Using SevenNet 0.13.0 and SevenNet-0, we search for the biaxial strain in the (0001) plane at which ZnCdHgS3 (P3m1) reaches a density of 5.41 g/cm³ within 0.02 g/cm³. Calculations are available only at the following settings: -3.6, -2.4, -1.2 and 0 %.

At 0 %, the first result is 5.38 g/cm³.
The value so far is too low. Because stretching a crystal usually lowers its density, the next setting should lie on the side this indicates, so we try −2.4 %. It gives 5.54 g/cm³.
With the target between the values for −2.4 % and 0 %, we choose −1.2 % in between and find 5.46 g/cm³.
Both neighbours, −1.2 % and 0 %, miss the target of 5.41 g/cm³, although it lies between their results. The nearer is 0 %, with 5.38 g/cm³. By linear interpolation, the target would be met at about −0.5 %.